The question is which of 8 crystals of space group I4/mcm has a band gap of 1.45 eV, within 0.09 eV. The band gap is calculated with LDA in GPAW, one candidate at a time. Structural relaxation had been carried out separately, with PBE.

The candidates and their known mean atomic mass are these:

| candidate | mean atomic mass (u) |
|---|---|
| MgHg2N2 | 90.7 |
| MgHfO3 | 50.2 |
| CuRh2 | 89.8 |
| CsPbBr3 | 116.0 |
| CsPbCl3 | 89.3 |
| Ba3TiO5 | 60.0 |
| CsPbI3 | 144.2 |
| InTe | 121.2 |

In crystals of space group I4/mcm, as earlier results show, the band gap mostly falls as the mean atomic mass rises, being smaller where the mean atomic mass is higher, and the choice follows this.

The search starts with CsPbCl3, which gives 2.13 eV.

Too high. Moving to a higher mean atomic mass, the next candidate is CsPbBr3 (116.0 u), which gives 1.74 eV.

A straight line through the last two results puts the target at a mean atomic mass of about 135.9 u. Of the crystals left, CsPbI3 comes nearest, at 144.2 u, and gives 1.45 eV.

The crystal sought is thus found, its value meeting the target of 1.45 eV within the tolerance.